## Which biaxial strain in the (0001) plane gives NiPtRu2 (P3m1) the density I want

The question here is which biaxial strain in the (0001) plane gives NiPtRu2 (P3m1) a density of 14.46 g/cm³, within 0.01 g/cm³. I calculated it with PBEsol in VASP 6.6.1. I have -1.5, -1, -0.5 and 0 % to choose from when setting up runs, and nothing in between.

I began with −1 % and got 14.54 g/cm³. The result so far is too high. Since stretching a crystal usually lowers its density, I moved to 0 %, which gives 14.37 g/cm³. A straight line through the last two runs reaches the target at about −0.53 %. The nearest setting available is −0.5 %, which gives 14.46 g/cm³. This meets the target of 14.46 g/cm³ within the tolerance, and I stopped after three runs.